I looked for the biaxial strain in the (11-20) plane at which TiO2 (P6_222) has a volume per atom of 18.973 Å³, allowing 0.030 Å³ either way, and used PBEsol in SIESTA 5.4.2 for every run. Runs can be done at -4.5, -3, -1.5 and 0 % and at no other setting.

The first run, at 0 %, gave 19.355 Å³.

At this point the result was too high. It is known that stretching a crystal usually gives it more volume, and that told me which side to search on. The next setting was -1.5 %, with a result of 19.174 Å³.

The last two runs put the target at about -3.2 % on a straight line. At -3 %, the nearest available setting, I got 18.971 Å³.

Since this lies within the tolerance, no further runs were needed. The search took three runs in total.